For Mg2ZnO3 (I4/mmm), the task is to find the biaxial strain in the (100) plane at which the strain normal to the plane comes to 0.7 %, give or take 0.1 %. The runs were done with rigid-ion Morse in LAMMPS 22 Jul 2025. One thing to be aware of is that the setting cannot be varied freely. Runs are possible at -1, -0.5, +0.5 and +1 % and at no other values.

At −0.5 %, the starting point, the result is 0.3 %.

The current result is too low, and a crystal that is stretched in a plane usually gets thinner across it. Putting those two together, the next setting to try was −1 %. It gave 0.7 %.

This result is within the tolerance, which ends the search.